Question: at which biaxial strain in the (001) plane does the density of AlCu (P4/mmm) reach 5.632 g/cm³, within 0.005 g/cm³? Answered with vdW-DF-cx calculations in SIESTA. The available settings are 0, +0.75, +1.5 and +2.25 %, and no runs can be made at other values.

Starting at +2.25 %, the result is 5.535 g/cm³. The value so far is too low. Since stretching a crystal usually lowers its density, the next setting is +0.75 %, which gives 5.603 g/cm³.

The last two points put the target near +0.11 % on a straight line. Run at 0 %, the nearest available, gives 5.630 g/cm³. This is within the tolerance, so the search ends.